Screening crystals of space group Cm by minimum direct gap

This search goes through 9 crystals of space group Cm, calculating one minimum direct gap at a time with r2SCAN in VASP 6.6.1, until one comes within 0.1 eV of 1.8 eV. Before these calculations, the structures had been relaxed with another method, PBEsol. We already have the mean atomic mass for all candidates, as listed below.

| candidate | mean atomic mass (u) |
|---|---|
| HfSeS | 97 |
| Al3In2Sb2P3 | 65 |
| In4AsP3 | 78 |
| Ga2PN | 46 |
| Y4Sc2GaInN8 | 46 |
| HfSnSe2S2 | 87 |
| Na3AgH4O4 | 20 |
| Ga3B3AsN5 | 32 |
| Sc3AlInN5 | 35 |

We can narrow the search with a trend seen in earlier results for crystals of space group Cm: those with a higher mean atomic mass mostly have a smaller minimum direct gap.

We begin with Ga2PN. Its minimum direct gap comes out as 0.3 eV.

Too low. The next choice is Na3AgH4O4, with a lower mean atomic mass of 20 u, and it yields 1.8 eV.

Since this is close enough to 1.8 eV, we have found the crystal and stop here after two runs.